## Finding a crystal with a set minimum direct gap among crystals that contain magnesium

Task: among 15 crystals that contain magnesium, find one with a minimum direct gap of 2.73 eV ± 0.10 eV. Each candidate is calculated separately with PBE in FLEUR. Before the property calculations, each structure was relaxed with r2SCAN.

For all candidates, the mean atomic mass is known in advance:

| candidate | structure | mean atomic mass (u) |
|---|---|---|
| LaLuMgO4 | I4mm | 57 |
| MgCdS2 | R-3m | 50 |
| MgSc2O4 | I4/mmm | 25 |
| Mg2ZrHfO6 | Fm-3m | 41 |
| MgCd2S3 | P6_3mc | 58 |
| MgZn2O3 | I4/mmm | 34 |
| MgZn3Te4 | Amm2 | 91 |
| MgSe | zinc blende | 52 |
| MgPb2SeS2 | I4/mmm | 97 |
| Mg6WTeO12 | R-3 | 32 |
| Mg2Si | antifluorite | 26 |
| MgO | rock salt | 20 |
| MgPbS2 | Pmmn | 74 |
| MgCdHgSe3 | P3m1 | 96 |
| Mg6TeSeO12 | R-3 | 27 |

In earlier results for crystals that contain magnesium, mean atomic masses and minimum direct gaps mostly move in opposite directions: a higher mean atomic mass, a smaller minimum direct gap. The selection follows this trend.

First run: MgCdS2, giving 1.59 eV.

The value falls short of the target, so the next candidate has a lower mean atomic mass. MgSc2O4, at 25 u, gives 3.06 eV.

The linear estimate is a mean atomic mass of about 31 u. Of the remaining candidates, Mg6WTeO12 comes closest with 32 u, and it gives 3.56 eV.

Mg6WTeO12 breaks the rule of thumb: its result lies further from the target, so more than the mean atomic mass plays a part. Since that is too high, Mg2ZrHfO6, with a higher mean atomic mass of 41 u, is next. Result: 0.79 eV.

From the last two results, a linear estimate puts the target near a mean atomic mass of 35 u. The next candidate is therefore MgZn2O3, with 34 u. It gives 2.76 eV.

The crystal fits the target 2.73 eV. The search is finished.